Among 12 crystals of space group P31m, we look for one that reaches a bulk modulus of 282.96 GPa, within 10.00 GPa, calculating each candidate with PET-OMAD-S in UPET.

The table below lists the formation energy of every candidate, taken from earlier calculations.

```
candidate,formation energy (eV/atom)
Cd5HgTe6,-0.3361
Cd3Hg3Te2SeS3,-0.3050
Zn6TeS5,-0.7306
TaVN2,-1.2306
ZnHg5Te6,-0.1752
GaIn5P6,-0.2277
Cd3Hg3TeSe2S3,-0.3423
Al6AsN5,-1.1590
CdHg5Te6,-0.1730
Ta3Nb2VN6,-1.2928
AlGa2In3P6,-0.2956
MgZn5Te3S3,-0.5913
```

Earlier results for crystals of space group P31m guide the search. In these crystals, the bulk modulus is mostly lower when the formation energy is higher.

1. The search starts with ZnHg5Te6, whose bulk modulus comes out as 43.26 GPa.
2. The result lies below the target. We therefore turn to Ta3Nb2VN6, whose formation energy of −1.2928 eV/atom is lower, and obtain 285.49 GPa.

This value meets the target of 282.96 GPa, so the search has found its crystal.